**Search over biaxial strain in the (0001) plane for a target maximum zone-centre phonon frequency without LO shift of Ti2O (CdI2 type)**

For Ti2O (CdI2 type), the biaxial strain in the (0001) plane was sought at which the maximum zone-centre phonon frequency without LO shift equalled 354.1 cm⁻¹ to within 0.5 cm⁻¹. The maximum zone-centre phonon frequency without LO shift was calculated with GFN1-xTB using tblite. Runs were possible only at the following settings: -4.5, -3, -1.5 and 0 %.

The first run, at 0 %, gave 344.8 cm⁻¹.

Because the opening run sat at an extreme of the range and its result fell short of the target, the search continued from the one side left open. Setting −1.5 % was tried next and yielded 347.4 cm⁻¹.

Drawing a straight line through the two most recent results gave an estimate of about −5.4 %. At −4.5 %, the nearest setting available, the value was 353.8 cm⁻¹.

This value satisfied the tolerance set for the target, and the search finished after three runs in total.